How to tune the lattice parameter c of AlGa2N3 (P3m1) through the pressure

Our goal is a lattice parameter c of 15.09 Å for AlGa2N3 (P3m1), within 0.02 Å, and the setting we can change is the pressure. We find it by running CHGNet 0.3.0+D3(BJ) calculations in the chgnet package. Only the following settings are open to us for calculations: 0, 4, 8, 12 and 16 GPa. Any answer must come from one of these.

We begin at 16 GPa. This first run gives 14.92 Å. At this point the result is too low. Here a basic fact helps us: pressure usually shortens the lattice parameters. Following it, we choose 8 GPa for the next run and obtain 15.10 Å. We have reached 15.09 Å within the tolerance, and the search ends here.